To find a crystal among 13 crystals of space group R3m whose density equals 6.511 g/cm³ within 0.100 g/cm³, we calculated the density candidate by candidate using rev-vdW-DF2 in VASP.

The mean atomic mass of each candidate is already known and is listed in the following table.

```
candidate      mean atomic mass (u)
MoSeS                          69.0
V2GaC                          45.9
NiICl                          73.7
SnPbTeSe                      133.1
NaGaTe2                        87.0
MgSiO3                         20.1
Ge2Sn3C9                       43.5
WTeSe                         130.1
ZnTe2C                         83.1
Ga3BiTe4Se2                   108.6
ScGe2BiSb2Te8                 118.8
Co2PCl                         46.1
Hg2TeSe                       151.9
```

Earlier results for crystals of space group R3m link a higher mean atomic mass to a higher density in most cases, and this tendency served as a guide in choosing among them.

For the first candidate, WTeSe, we obtain a density of 9.385 g/cm³.

The value exceeds the target, and we therefore selected V2GaC, whose mean atomic mass of 45.9 u is lower. Its calculation gives 6.450 g/cm³.

With agreement within the tolerance, this crystal is the one sought, found after two runs.